# Screening crystals that contain germanium for a given minimum direct gap

Which of 9 crystals that contain germanium has a minimum direct gap of 0.83 eV, within 0.02 eV? We answer this by calculating the minimum direct gap of one candidate after another with LDA in GPAW 26.7.0 with local orbitals. The crystal structures had been relaxed with r2SCAN+rVV10 before these calculations. The mean atomic mass of each candidate is already known and is listed below.

\begin{tabular}{lr}
\hline
candidate & mean atomic mass (u) \\
\hline
Sc4GeTe6S (P-3m1) & 87.5 \\
Ge4TeSe2S (Pm) & 76.0 \\
Ge2Sb2Se5 (P-3m1) & 87.1 \\
GeAs4Te6S (P-3m1) & 97.5 \\
In2Ge2S5 (P-3m1) & 59.5 \\
Ge2Bi2Se5 (P-3m1) & 106.5 \\
ScGe2SbTe5 (P3m1) & 105.6 \\
CdGeO2 (P4/nmm) & 54.3 \\
Ge4Te2SeS (Pm) & 82.1 \\
\hline
\end{tabular}

For crystals that contain germanium, earlier results indicate that the minimum direct gap is mostly smaller where the mean atomic mass is higher. This trend guides the search. Ge4Te2SeS is calculated first and gives a minimum direct gap of 0.31 eV. Being below the target, the result calls for a lower mean atomic mass. The next candidate, CdGeO2 at 54.3 u, gives 1.67 eV. The linear estimate from the last two results places the target near a mean atomic mass of 71.5 u. The closest remaining candidate is Ge4TeSe2S, at 76.0 u, which yields 0.82 eV. It is the crystal that was looked for, and the search ends here.